Finding a crystal with a given transverse speed of sound among crystals that contain selenium

Below, 12 crystals that contain selenium are examined one at a time until one has a transverse speed of sound within 0.03 km/s of 1.74 km/s. Each transverse speed of sound is calculated with r2SCAN+D3(BJ) in GPAW. The volume per atom of each candidate is known from earlier calculations and is listed below.

```
candidate	volume per atom (Å³)
SiSe2 (I-42d)	25.4
Mg3HgSe2S2 (P3m1)	25.0
Zn3HgSe2S2 (P3m1)	22.3
ZnSe (rock salt)	18.4
LiPSe2 (C2/m)	20.8
HgCdSe2 (P-4m2)	28.8
Cd2SeS (P-4m2)	26.6
ZnSe (zinc blende)	22.2
LiPSe2 (Cc)	21.0
Zn4TeSe3 (Amm2)	23.5
Na2Ag2TeSe (P4mm)	22.9
Zn4TeSe2S (Pm)	22.7
```

We rely on a trend seen in earlier results for crystals that contain selenium. Those with a larger volume per atom mostly have a lower transverse speed of sound.

First we calculate SiSe2, which gives 2.14 km/s. Since the result exceeds the target, the next choice is HgCdSe2, whose volume per atom of 28.8 Å³ is larger. It yields 1.41 km/s. From a linear estimate based on the last two results, the target should lie at a volume per atom of roughly 27.3 Å³. We take Cd2SeS, whose volume per atom of 26.6 Å³ is nearest, and get 1.72 km/s. So this is the crystal that was looked for, and no further candidates need to be checked.